We want the mean nearest-neighbour distance of Ga3AsP2 (P3m1) to be 2.3606 Å, give or take 0.0040 Å. The setting we change is the pressure. Each run is a PBEsol calculation in Quantum ESPRESSO. The calculations can be done at 0, 2, 4, 6 and 8 GPa. No other settings are available.

At 0 GPa, the first run gives 2.3688 Å. With the value too high, we look to what we know: pressure usually brings the atoms closer together. This points to 2 GPa, which gives 2.3505 Å. Neither 0 GPa nor 2 GPa gives a result within the tolerance. These two settings sit next to each other, and 2.3606 Å lies between what they give. So there is no setting left to try. The nearest result comes from 0 GPa: 2.3688 Å. Joining the two results with a straight line gives about 0.9 GPa for the target.